Pressure as a means of setting the density of Sc2Al2GaInN6 (C2)

The question addressed here is what pressure gives Sc2Al2GaInN6 (C2) a density of 5.53 g/cm³, within 0.02 g/cm³. It is answered by a sequence of MACE-MPA-0 calculations in MACE 0.3.16. Calculations are available only at the following settings: 0, 4, 8 and 16 GPa.

Starting at 0 GPa, the value obtained is 5.43 g/cm³.

So far the result is too low. It is known that pressure raises the density. The search therefore moves to 8 GPa, which yields 5.63 g/cm³.

From the last two runs, a linear estimate puts the target at about 4.0 GPa. Of the settings available, 4 GPa lies closest, and there the result is 5.53 g/cm³.

At 4 GPa the result, 5.53 g/cm³, lies within the tolerance of the target, and the search ends after three runs.